The task: among 9 films with (110) faces, find one with an electron affinity of 4.41 eV, within 0.06 eV. Each candidate takes an rSCAN calculation in GPAW, run one after another. The crystal structures were relaxed beforehand with another method, r2SCAN. The table below lists the band gap of every candidate, taken from earlier calculations.

\begin{tabular}{lrrr}
\hline
candidate & crystal structure & film & band gap (eV) \\
\hline
Al3As2N(110) & – & 12 Å, N at the surface & 0.219 \\
Al3As2P(110) & – & 12 Å, P at the surface & 1.360 \\
AlAs(110) & – & 12 Å, As at the surface & 1.366 \\
Al3SbAs2(110) & – & 12 Å, Sb at the surface & 0.719 \\
SnC(110) & zinc blende & 8.9 Å, H-capped & 2.071 \\
GaP(110) & zinc blende & 9.7 Å & 1.282 \\
HgSe(110) & zinc blende & 4.3 Å & 1.394 \\
AgGaS2(110) & I-42d & 12.0 Å & 2.038 \\
NaLiSiH6(110) & F-43m & 10.0 Å & 2.266 \\
\hline
\end{tabular}

Earlier results for films with (110) faces show that those with a larger band gap mostly have a smaller electron affinity. We use this to guide the choice.

We start with AlAs(110). Its electron affinity comes out as 4.30 eV.

The result is below the target, so we move to a smaller band gap. The crystal GaP(110), at 1.282 eV, gives 4.38 eV.

This is the crystal we were looking for.